### The volume per atom of Ti3Nb5N8 (P2/m) as a function of strain along [010] under uniaxial stress

The goal is a volume per atom of 9.977 Å³ for Ti3Nb5N8 (P2/m), with a tolerance of 0.005 Å³. We vary the strain along [010] under uniaxial stress and calculate each case with PBEsol in VASP 6.6.1. Runs can only be made at -3, -2, -1 and 0 %.

Our first run is at 0 %. It yields 10.054 Å³.

Here the result is too high. Since stretching a crystal usually gives it more volume, we can tell where to look rather than guess. The next run uses -1 %, and it yields 10.016 Å³.

Following the straight line through the last two runs leads to about -2.0 %. So the next run is at -2 %, which yields 9.980 Å³.

That value is near enough to the target, so we stop after three runs.